Tuning the mean nearest-neighbour distance of SiSnPbC (R3m) through the pressure

For SiSnPbC (R3m), I determine with rev-vdW-DF2 calculations in VASP 6.6.1 the pressure at which the mean nearest-neighbour distance comes to 2.373 Å within 0.002 Å. Calculations were feasible at 0, 1.5, 3 and 4.5 GPa and at no other setting.

I start at 0 GPa and obtain 2.390 Å.

At this point my result was too high. It is known that pressure usually brings the atoms closer together, so the next setting I chose was 1.5 GPa, and it yielded 2.374 Å. The result agrees with 2.373 Å within the tolerance, which concluded the search. In total I made two runs.